### Setting the in-plane stress of Sc3In5N8 (Cmm2) by adjusting the biaxial strain in the (010) plane

We look for the biaxial strain in the (010) plane that brings the in-plane stress of Sc3In5N8 (Cmm2) to 3.383 GPa, allowing a deviation of 0.300 GPa. Each run uses PBEsol in VASP. The available settings are -1.5, -0.75, +0.75 and +1.5 %, and no other values can be run.

At +0.75 %, the first calculation gives 1.734 GPa. It is known that more stretching needs more tensile stress. Since the value so far is too low, this points the search toward +1.5 %, and that setting gives 3.477 GPa. This is within the tolerance of the target, so the search ends here. An interpolation between the runs places exactly 3.383 GPa at about +1.460 %.